### The Debye temperature of crystals of space group Fddd: a screening

The task: among 9 crystals of space group Fddd, find a crystal with a Debye temperature of 480.6 K, within 20.0 K. MACE with MACE-MPA-0 calculates one candidate after another. We know the mean nearest-neighbour distance of each candidate from earlier calculations, and the table shows these values.

| candidate | mean nearest-neighbour distance (Å) |
|---|---|
| Ga2Ru | 2.58 |
| Rb2Pd3Te4 | 2.92 |
| Al2Ru | 2.58 |
| In2Ru | 2.84 |
| LiAuTe | 2.70 |
| HfSi2 | 2.65 |
| SrMn2O4 | 2.02 |
| K2Pd3Te4 | 2.91 |
| NbGe2 | 2.68 |

Earlier results for crystals of space group Fddd show that those with a larger mean nearest-neighbour distance mostly have a lower Debye temperature, and this guides the choice of the next candidate.

The search starts with Al2Ru, whose Debye temperature comes out as 555.1 K.

The result lies above the target. We therefore turn to NbGe2, whose mean nearest-neighbour distance of 2.68 Å is larger, and obtain 483.4 K.

With this result, the search has found the crystal it needs.